### Selecting from crystals of space group Amm2 by mean nearest-neighbour distance

We look among 10 crystals of space group Amm2 for one whose mean nearest-neighbour distance equals 2.092 Å to within 0.020 Å. Each candidate in turn receives a MACE-MPA-0+D3(BJ) calculation in MACE. The table below gives the known mean atomic mass of each candidate.

```
candidate   mean atomic mass (u)
MgV2O6                        25
Ba2TaBiO6                     76
ZrHf2Pb3O9                    81
KScSn2O6                      42
Zn3CdO4                       47
CsLaZrHfO6                    64
BaHf2PbO6                     80
AlB5P2N4                      17
BaTiO3                        47
In4AsP3                       78
```

For crystals of space group Amm2, previous results indicate that mean atomic mass and mean nearest-neighbour distance mostly rise together, so that a higher mean atomic mass points to a larger mean nearest-neighbour distance. This serves as a guide in the search.

The first candidate is In4AsP3, and its mean nearest-neighbour distance comes out as 2.571 Å.

The value lies above the target. We therefore choose KScSn2O6, with a lower mean atomic mass of 42 u, and obtain 2.103 Å.

This crystal matches the target 2.092 Å and ends the search after two runs.